We look for the biaxial strain in the (0001) plane at which ZrHf2SeS5 (P3m1) has a band gap of 0.705 eV, within 0.020 eV. The runs use optB88-vdW in CP2K. The structures were relaxed beforehand with r2SCAN+D3(BJ). The available settings are -1.5, -0.75, 0, +0.75 and +1.5 %. No other settings can be run.

A first calculation at 0 % returns 0.597 eV. The value is too low, but the direction is not yet known. A second run at +0.75 % gives 0.703 eV. This is within the tolerance, so the search ends.